The surface energy of SiO2 (rutile) as a function of thickness of a film with (101) faces

Calculations with PBEsol in VASP are used to answer one question: at which thickness of a film with (101) faces does SiO2 (rutile) reach a surface energy of 2.190 J/m², within 0.004 J/m²? Not every setting can be computed. The runs are limited to 4.5, 6.8, 9 and 11.3 Å.

The first run, at 11.3 Å, gives 2.198 J/m².
The first setting tried was the outermost one available. The value it produced was too high. Only one direction is left open. The next run uses 6.8 Å and returns 2.107 J/m².
With the target between the results at 6.8 Å and 11.3 Å, the obvious next step is 9 Å. It yields 2.189 J/m².
This is within the tolerance of the target, so the search ends after three runs.